One candidate at a time, SevenNet-0 calculations in SevenNet give the Young's modulus of 12 crystals of four elements, with the aim of reaching 72.1 GPa within 4.0 GPa. Earlier calculations give the following formation energy for each of the candidates.

```
candidate           formation energy (eV/atom)
Sc2GaInSe6 (R3)                        -1.0153
LuScAl2S6 (P2_1/c)                     -1.3903
CaZrO2F2 (R3m)                         -3.4938
La2LuAlO6 (C2/m)                       -3.4262
GaIn4Sb4As (Imm2)                      -0.1336
Zn7HgTe2S6 (P3m1)                      -0.5877
Mn2HgTe2Se (P3m1)                      -0.1816
Ti2FeCoSb2 (R3m)                       -0.5853
Mg3Zn3Cd2O8 (Cm)                       -1.7792
Sr2TiPbO6 (P4mm)                       -2.4113
LaTiAl2O6 (P4/mmm)                     -2.8266
LaLuSi2O7 (C2)                         -3.2806
```

Since earlier results for crystals of four elements show that those with a higher formation energy mostly have a lower Young's modulus, the formation energy of each candidate offered a guide to where its Young's modulus would lie.

LaLuSi2O7 is calculated first. Its Young's modulus is 132.2 GPa. With the value too high, a candidate with a higher formation energy follows. Mg3Zn3Cd2O8, whose formation energy is -1.7792 eV/atom, gives 86.9 GPa. The last two results, joined by a straight line, point to a formation energy of about -1.2887 eV/atom. Running LuScAl2S6 (-1.3903 eV/atom), the nearest remaining, gives 77.8 GPa. A straight line through the last two results puts the target at a formation energy of about -1.1467 eV/atom. Of the candidates left, Sc2GaInSe6 comes nearest (-1.0153 eV/atom), and it gives 41.5 GPa. The search stops without a match. Based on the values obtained so far, a suitable crystal would need a formation energy from -1.3903 eV/atom to -1.0153 eV/atom, and no remaining candidate has one in that range. Of the crystals computed, LuScAl2S6 came nearest, with 77.8 GPa.